At which biaxial strain in the (001) plane does B2AsN (P-4m2) reach a mean nearest-neighbour distance of 1.7708 Å, within 0.0008 Å? LDA calculations in VASP answer this. Runs are possible only at 0, +0.5, +1 and +1.5 %.

At 0 %: 1.7601 Å. The value is too low. Since stretching a crystal usually moves its atoms apart, the next setting is +1 %, which gives 1.7708 Å. This matches 1.7708 Å within the tolerance. The search ends after two runs.